Determination of the strain along [110] under uniaxial stress that yields a prescribed density in HfTiPb2O6 (Fm-3m)

The strain along [110] under uniaxial stress at which the density of HfTiPb2O6 (Fm-3m) reaches 9.311 g/cm³, within 0.008 g/cm³, is sought here by calculations with PBEsol in GPAW. The settings considered here are restricted to -2.4, -1.2, 0, +1.2 and +2.4 %.

The first run, at 0 %, yields 9.412 g/cm³. It is known that stretching a crystal usually lowers its density. With the current value too high, the calculation was therefore repeated at +2.4 %, which yielded 9.314 g/cm³. The result is therefore sufficiently close to the target of 9.311 g/cm³, and no further runs were needed.